## Screening crystals that contain antimony for Young's modulus

The aim is a crystal among 11 crystals that contain antimony whose Young's modulus is 18.92 GPa, within 4.00 GPa. The Young's modulus is obtained with PET-OMAD-S in UPET 0.3.1 for one candidate after another.

For each candidate, the mean nearest-neighbour distance is known from earlier calculations:

| candidate | structure | mean nearest-neighbour distance (Å) |
|---|---|---|
| Sc4Bi3Sb | Pm-3m | 2.9500 |
| Mg3Sb2 | C2/m | 2.8714 |
| Ga2InSb2As | I-4m2 | 2.6045 |
| InAu2Sb3 | P3m1 | 2.6715 |
| TiNiSb | half-Heusler | 2.5422 |
| Al6SbAs4P | R3 | 2.4406 |
| GaBiSbP | Pmm2 | 2.6034 |
| AlGa2InSbAs3 | Cm | 2.4946 |
| Pt2Sb3 | P6_3/mmc | 2.7712 |
| Sc6CdB2Sb | P4/mmm | 2.4909 |
| K2AuSb | Cmcm | 3.0872 |

Among crystals that contain antimony, a larger mean nearest-neighbour distance has mostly gone with a lower Young's modulus in earlier results. The search uses this to pick the next candidate.

The search starts with Al6SbAs4P, which gives 89.00 GPa. The result exceeds the target. Mg3Sb2, whose mean nearest-neighbour distance is larger at 2.8714 Å, follows and gives 50.92 GPa. This is too high, so a crystal with a larger mean nearest-neighbour distance is next: K2AuSb, at 3.0872 Å. It gives 20.86 GPa. This is the crystal sought. The search took three runs.